Which of the films with (11-20) faces has the wanted surface energy

This entry searches 9 films with (11-20) faces for a surface energy of 0.74 J/m², within 0.06 J/m². Each candidate is calculated in turn with MACE-MPA-0 in MACE. For each candidate, the mean nearest-neighbour distance is known from earlier calculations. The values follow.

```
candidate        crystal structure    film  mean nearest-neighbour distance (Å)
In3Pd2(11-20)                P-3m1   6.8 Å                                2.754
HgCdTe2(11-20)                P3m1   9.4 Å                                2.819
InNiCu(11-20)                 P3m1   6.3 Å                                2.586
AlCo2Si2(11-20)              P-3m1   7.8 Å                                2.283
CsIBr2(11-20)                 R-3m  16.1 Å                                2.996
TiSiC2(11-20)                  R3m   9.6 Å                                1.884
CoPtSi4(11-20)                R-3m   5.8 Å                                2.328
AlCu2Ag2(11-20)                R3m   4.2 Å                                2.538
TiO(11-20)                 WC type   5.6 Å                                2.032
```

Within films with (11-20) faces, the surface energy is mostly lower where the mean nearest-neighbour distance is larger. Earlier results show this trend. It guides which candidate comes next.

Starting with CoPtSi4(11-20) gives 1.35 J/m².

This is too high. A crystal with a larger mean nearest-neighbour distance is next: In3Pd2(11-20), with 2.754 Å. It gives 0.71 J/m².

This crystal is the one sought. The search ends.